Problem: at which pressure does the lattice parameter a of Au2O3 (Fdd2) reach 10.460 Å, within 0.001 Å? Calculations with PBEsol in VASP answer this. Runs can be carried out at 0, 2, 4 and 6 GPa and at no other setting.

First run: 0 GPa, result 10.470 Å. The last result is too high, and pressure usually shortens the lattice parameters. Accordingly, 2 GPa is tried next. It yields 10.464 Å. Fitting a straight line to the last two runs gives roughly 3.3 GPa. The closest setting is 4 GPa, where the value is 10.460 Å. The tolerance is met, so no further run is needed.

All runs are summarised below, in the order of execution.

| pressure (GPa) | a (Å) |
|---|---|
| 0 | 10.470 |
| 2 | 10.464 |
| 4 | 10.460 |